Biaxial strain in the (0001) plane as a handle on the density of states near the Fermi level of ReMoSe2S2 (P-6m2)

So, for ReMoSe2S2 (P-6m2), we're looking for the biaxial strain in the (0001) plane where the density of states near the Fermi level comes out at 0.507 states/eV per atom, within 0.006 states/eV per atom. Each run is an r2SCAN+D3(BJ) calculation in VASP 6.6.1. Our options for the calculation are 0, +0.5, +1 and +1.5 %. Any answer has to be one of these.

The first run, at 0 %, gives 0.469 states/eV per atom. Because the first run used an extreme setting and undershot, every remaining candidate lies on the same side. Next up is +1 %, and it comes out at 0.554 states/eV per atom.

Put a straight line through the last two results and it crosses the target around +0.45 %. The closest setting on offer is +0.5 %, which gives 0.508 states/eV per atom. So we are within the tolerance of the target and can stop here.